The aim of this search is to find which of 13 crystals of space group Pm-3m has a longitudinal speed of sound of 7.0 km/s, within 0.2 km/s. The longitudinal speed of sound is calculated with BEEF-vdW in VASP 6.6.1 for one candidate at a time. Earlier calculations give the volume per atom for each candidate, as shown in the following table.

| candidate | volume per atom (Å³) |
|---|---|
| TiCr3N4 | 9.2 |
| MgHf3N4 | 11.4 |
| Hf3CuN4 | 11.4 |
| Pt4SeS3 | 17.1 |
| TaV3C4 | 9.7 |
| Ti3CrN4 | 9.5 |
| Y3ScO | 23.2 |
| Pt4Se3S | 18.4 |
| Ca3SiO | 21.2 |
| Ta3VC4 | 10.8 |
| Ba3InO | 34.1 |
| Ti4C3N | 10.0 |
| Y3InO | 22.1 |

The choice was guided by a trend seen in earlier results for crystals of space group Pm-3m, namely that a larger volume per atom mostly comes with a lower longitudinal speed of sound. As a starting point, Y3InO is calculated, giving a longitudinal speed of sound of 4.9 km/s. As this is below the target, the next candidate is Pt4SeS3, whose volume per atom of 17.1 Å³ is smaller. Its calculation yields 3.8 km/s. With Pt4SeS3, the result moved in the direction opposite to the one suggested by the volume per atom. The rule of thumb is thus only approximate, and the search proceeds. With the result too low, TiCr3N4 is chosen next for its smaller volume per atom of 9.2 Å³. It gives 8.8 km/s. The value exceeds the target, and the search therefore moves to a larger volume per atom. For MgHf3N4, with a volume per atom of 11.4 Å³, the result is 6.6 km/s. A linear estimate from the two most recent results places the target near a volume per atom of 11.0 Å³. Among the crystals left, Ta3VC4, with 10.8 Å³, is closest and yields 6.9 km/s. Since this lies within the tolerance, the crystal in question is the one sought, and the search stops after five runs.